# Solving for biaxial strain in the (10-10) plane at a prescribed density of CdSe (wurtzite)

The biaxial strain in the (10-10) plane is sought at which the density of CdSe (wurtzite) comes to 5.22 g/cm³, within 0.01 g/cm³. The density is calculated with PET-OMat-S in UPET 0.3.1. The admissible settings are -1, 0, +1 and +2 %, and no others.

At 0 %, the first run gives 5.32 g/cm³.

It is known that stretching a crystal usually lowers its density. With the value too high, the search moves to +1 %, which gives 5.26 g/cm³.

A straight line through the last two runs reaches the target at about +1.7 %. The nearest available setting is +2 %, which gives 5.21 g/cm³.

The target is 5.22 g/cm³, and this result is within the tolerance. Total: three runs.

The runs, in order of execution:

```
strain (%)	density (g/cm³)
0	5.32
1	5.26
2	5.21
```